Which share of Au replaced by Ag gives MgAu (CsCl type) a lattice parameter a of 3.2833 Å, within 0.0010 Å? To find out, we ran PBEsol calculations in the unnamed code at several settings. We were able to run the calculations at 0, 25, 75 and 100 %, and at no other settings.

Starting at 0 %, we obtain 3.2577 Å. Since the value from the first run is too low and that run already used the end of the range, every remaining candidate lies on one side. The next candidate, 75 %, gives 3.2742 Å. Since the result is closer but still short of the target, we continue to 100 %, which yields 3.2834 Å. This is within the tolerance, and the search ends with three runs in total.